Reaching a target density of states near the Fermi level in VHI (P6_3/mmc) by adjusting the pressure

The question here is at which pressure the density of states near the Fermi level of VHI (P6_3/mmc) reaches 1.11 states/eV per atom, within 0.01 states/eV per atom. We answer it with PBE calculations in GPAW 26.7.0. The available settings are limited to 0, 2, 4 and 6 GPa.

At 6 GPa, the first calculation yields 1.08 states/eV per atom.

The value from the first run, made at one end of the range of settings, is too low. The remaining candidates all lie on one side of it. Taking 2 GPa next, we get 1.18 states/eV per atom.

The last two runs, joined by a straight line, put the target at roughly 4.8 GPa. At 4 GPa, the closest setting to that, the result is 1.13 states/eV per atom.

Neither 4 GPa nor 6 GPa, which are neighbours among the settings, gives a result within the tolerance, although the target of 1.11 states/eV per atom lies between their results. The closest is 4 GPa, with 1.13 states/eV per atom. A straight line between the two points reaches the target at about 4.8 GPa.